Strain along [010] under uniaxial stress and the density of Sn2OF5 (C2/m)

This section determines the strain along [010] under uniaxial stress at which Sn2OF5 (C2/m) has a density of 4.76 g/cm³, within 0.01 g/cm³, using PET-OMat-S in UPET 0.3.1. At present, runs can be set up at -2.4, -1.2, 0, +1.2 and +2.4 % only.

Starting at 0 %, the calculation yields 4.79 g/cm³.
Because stretching a crystal usually lowers its density, a value that is too high calls for a move toward +2.4 %. The run there gives 4.73 g/cm³.
Drawing a straight line through the last two results puts the target near +1.2 %, so the next run is at +1.2 %. It gives 4.76 g/cm³.
That is close enough to 4.76 g/cm³, so the search stops after three runs.

In the table that follows, each run is given in the order in which it was performed.

```
strain (%)  density (g/cm³)
0                      4.79
2.4                    4.73
1.2                    4.76
```